The question is at which biaxial strain in the (11-20) plane the volume per atom of Zr10Al6O (P-31m) reaches 18.922 Å³, within 0.040 Å³. I answered it with PET-MAD-S 1.6 calculations in UPET 0.3.1. My runs are limited to -3.6, -2.4, -1.2 and 0 %, with nothing in between.

My first run was at −1.2 %, which gives 19.199 Å³. So far the value is too high. We know that stretching a crystal usually gives it more volume, so the next setting I tried was −3.6 %. It gave 18.638 Å³. Linearly, the last two runs point to about −2.4 %. I used −2.4 %, the nearest available setting, which comes out at 18.917 Å³. Since this is within the tolerance, I ended the search here.